Finding the strain along [110] under uniaxial stress that gives GaP (zinc blende) the wanted band gap

The task here is to find the strain along [110] under uniaxial stress at which GaP (zinc blende) has a band gap of 2.265 eV, allowing 0.030 eV either way. The calculations use HSE06@PBE in GPAW. Before these calculations, I relaxed the crystal structures with PBEsol. I can only run the calculation at the following settings: 0, +1.5, +3 and +4.5 %.

At +1.5 % the calculation gives 2.096 eV.

The value is too low. With only one run I cannot tell in which direction to move, so I try +3 % next and obtain 1.913 eV.

The linear estimate from the last two runs puts the target at about +0.1 %. The nearest setting I can use is 0 %, and there I get 2.248 eV.

This is within the tolerance, so the search ends here.

The table below lists all the runs I have just described, in the order in which I made them.

```
strain (%)  band gap (eV)
1.5                 2.096
3                   1.913
0                   2.248
```